# Mn3Co2Ni7 (P2/m): setting the net spin moment per atom by means of the biaxial strain in the (001) plane

To determine the biaxial strain in the (001) plane at which Mn3Co2Ni7 (P2/m) attains a net spin moment per atom of 1.116 μB, within 0.005 μB, a series of PBEsol calculations was carried out in the unnamed code. Only the settings -1.6, -0.8, 0, +0.8 and +1.6 % can be examined, as the runs are restricted to these values.

Starting at 0 %, the calculation gives 1.107 μB. This is too low, and a single run does not show in which direction to move, so a second calculation is made at -1.6 %. It gives 1.075 μB.

According to a linear estimate from the last two runs, the target lies near +0.45 %. At +0.8 %, the nearest setting available, the calculation yields 1.130 μB. No available setting meets the target of 1.116 μB within the tolerance. It falls between the results of the adjacent settings 0 % and +0.8 %, of which 0 % comes closest with 1.107 μB. Linear interpolation between them places the target at roughly +0.31 %.